# How the strain along [100] under uniaxial stress changes the uniaxial stress of OsP2 (Pnnm)

Which strain along [100] under uniaxial stress gives OsP2 (Pnnm) a uniaxial stress of 3.13 GPa? We accept any result within 0.70 GPa. To find out, we run LDA calculations in VASP. Only the following settings can be chosen for a run: -2, -1, +1 and +2 %.

First we try +2 %. We obtain 7.10 GPa. The current value is too high. Here the physics helps, since more stretching needs more tensile stress. The next setting is therefore +1 %. It gives 3.58 GPa. This value lies within the tolerance. The search ends after two runs.